# Which biaxial strain in the (100) plane brings the volume per atom of Mg2Zn2SeS3 (Amm2) to a set value

The question is which biaxial strain in the (100) plane gives Mg2Zn2SeS3 (Amm2) a volume per atom of 21.95 Å³, to within 0.05 Å³, and it is answered by PBE calculations in VASP. Calculations are available only at -2, -1, 0, +1 and +2 %, so the answer has to be chosen from among these settings.

The first run, at 0 %, gives 22.47 Å³. The result up to now is too high. It is known that stretching a crystal usually gives it more volume, so the setting should be changed in that sense, and we therefore try -1 %, obtaining 22.20 Å³. A straight line through the last two runs reaches the target at about -1.9 %. The nearest available setting is -2 %, which gives 21.94 Å³. The result agrees with 21.95 Å³ to within the tolerance, and no further runs are needed.